## Screening crystals that contain tantalum for a specified formation energy

With r2SCAN+D3(BJ) in the unnamed plane-wave code, 10 crystals that contain tantalum are calculated one at a time until a formation energy within 0.1000 eV/atom of -3.4147 eV/atom is found.

Values of mean nearest-neighbour distance from earlier calculations are given for all candidates in the table below.

```
candidate	structure	mean nearest-neighbour distance (Å)
TaNbC2	P4/mmm	2.2224
TaNbS4	P-6m2	2.4688
ScZrTaO6	P4_2nm	2.0112
KLiTa2O6	Fm-3m	2.1401
Ta2NbC3	P-3m1	2.2187
LiTaO3	R-3	1.9477
YTaO4	P-4m2	2.0952
Ba2TaAlO6	Fm-3m	2.1412
Hf4Ta3VSi8	Pmm2	2.5945
TaSeS	R3m	2.5073
```

Earlier results for crystals that contain tantalum show that those with a larger mean nearest-neighbour distance mostly have a higher formation energy. This guides the choice of candidates.

The first candidate is TaNbS4, and its formation energy comes out at -1.2827 eV/atom. This is too high, so a crystal with a smaller mean nearest-neighbour distance is taken next: YTaO4, with 2.0952 Å. It gives -3.3651 eV/atom. This crystal meets the target of -3.4147 eV/atom, which concludes the search after two runs.